Ta3Al3C5 (P6_3/mmc): adjusting strain along [1-100] under uniaxial stress to reach a chosen volume per atom

This section searches for the strain along [1-100] under uniaxial stress that brings the volume per atom of Ta3Al3C5 (P6_3/mmc) to 11.056 Å³, within 0.005 Å³. All runs use PBEsol in GPAW. Only the settings -1, -0.5, 0, +0.5 and +1 % are open to us for calculations.

We start at 0 % and obtain 11.029 Å³. The current value is too low, and stretching a crystal usually gives it more volume. The next setting is therefore +1 %. It returns 11.078 Å³. We fit a straight line to the last two runs and find the target at roughly +0.55 %. Running at +0.5 %, the nearest available setting, gives 11.054 Å³. This lies within the tolerance of the target, so the search ends after three runs.